## Picking a crystal from crystals that contain tellurium by its density

Using rev-vdW-DF2 in VASP, we calculate the density of 10 crystals that contain tellurium one by one until a value of 6.0 g/cm³, within 0.1 g/cm³, turns up. The table below gives the known mean atomic mass of every candidate.

| candidate | mean atomic mass (u) |
|---|---|
| Ga2TeSe (P3m1) | 86.5 |
| Ga2TeSe (P6_3mc) | 86.5 |
| ZnTe2C (R3m) | 83.1 |
| Cr2TeSe2 (R3m) | 77.9 |
| GeSb2Te3S (R3m) | 104.4 |
| NbPtTe2Se2 (P3m1) | 116.9 |
| Sn2Pb2Te3Se (Pm) | 139.2 |
| Al2GeTe4 (R-3m) | 91.0 |
| NiPb3Te4 (R3m) | 148.8 |
| ZrTaTe4 (P-3m1) | 130.4 |

The choice is guided by earlier results for crystals that contain tellurium, where a higher mean atomic mass mostly went along with a higher density.

The first candidate is Ga2TeSe (P6_3mc), with a density of 5.1 g/cm³. The result is below the target, which points to a crystal with a higher mean atomic mass. For GeSb2Te3S, with a mean atomic mass of 104.4 u, the value obtained is 6.0 g/cm³. The result is close enough to 6.0 g/cm³, so we have found the crystal we were after.